Search among crystals of four elements for a crystal with a set Young's modulus

The question addressed is which of 9 crystals of four elements has a Young's modulus of 323 GPa, within 7 GPa. The Young's modulus is calculated one candidate at a time with PET-OMat-S in UPET 0.3.1.

Earlier calculations provide the mean nearest-neighbour distance of every candidate, as shown below.

| candidate | structure | mean nearest-neighbour distance (Å) |
|---|---|---|
| ZrTiMoN3 | P3m1 | 2.17 |
| Pd3Pt3Si2Ge | Pm | 2.49 |
| Ti2PtIrSi4 | Pm | 2.43 |
| YScAl3N5 | Cm | 2.07 |
| AlB2Sb2P | I-4m2 | 2.25 |
| Ni5Pt3Si7Ge | Pm | 2.35 |
| FeCoNi2B4 | Pmm2 | 1.95 |
| YScAlN3 | C2/c | 2.15 |
| HfTaW2Si4 | Pm | 2.53 |

Among crystals of four elements, a larger mean nearest-neighbour distance has mostly been found together with a lower Young's modulus in earlier results. The choice of the next candidate is guided by this.

A first calculation was made for Ni5Pt3Si7Ge, giving 164 GPa.

To bring the result up, a candidate with a smaller mean nearest-neighbour distance is needed. The next calculation is for FeCoNi2B4, with a mean nearest-neighbour distance of 1.95 Å, and gives 323 GPa.

This is the crystal that was looked for, and no further candidates are examined. In total, two runs were required.